PBEsol calculations in Quantum ESPRESSO locate the strain along [0001] under uniaxial stress that gives BP (wurtzite) a volume per atom of 11.560 Å³, within 0.020 Å³. The setup permits calculations at 0, +1, +2 and +3 % and at no other settings.

A first calculation at +1 % returns 11.648 Å³. The current result is too high, and stretching a crystal usually gives it more volume. The search therefore tries 0 % next and obtains 11.546 Å³. This is close enough to 11.560 Å³ to meet the tolerance, so no further runs follow. Interpolation places exactly 11.560 Å³ at about +0.14 %.